## Crystals of space group P2/m screened for formation energy

Among 14 crystals of space group P2/m, the target is a formation energy of -2.466 eV/atom to within 0.100 eV/atom. Calculations use SevenNet-l3i5 in SevenNet 0.13.0 and treat one candidate at a time. Already available is the mean atomic mass of every candidate, as shown below.

```
candidate   mean atomic mass (u)
TaNbSe5                    95.53
HfTi2SiO8                  35.86
Y4S3O3                     49.98
MnCoB8                     20.04
Nb6P5C                     60.36
Sc4S3O3                    32.40
Al7Ni5Pt2                  62.32
FeCoNiPt                   92.14
Ni2CuAgSn4                 95.46
Co2NiCu                    60.03
Co2CuPt                    94.12
Fe2NiRu                    67.86
Nb2O5                      37.97
Ni2CuPdSn4                 95.27
```

Earlier results for crystals of space group P2/m show that those with a higher mean atomic mass mostly have a higher formation energy. This guides the choice of candidates.

1. The search begins with HfTi2SiO8, which gives -2.975 eV/atom.
2. Below target, so the search moves to Nb2O5, with a higher mean atomic mass (37.97 u), and obtains -2.511 eV/atom.

This is the crystal the search was looking for.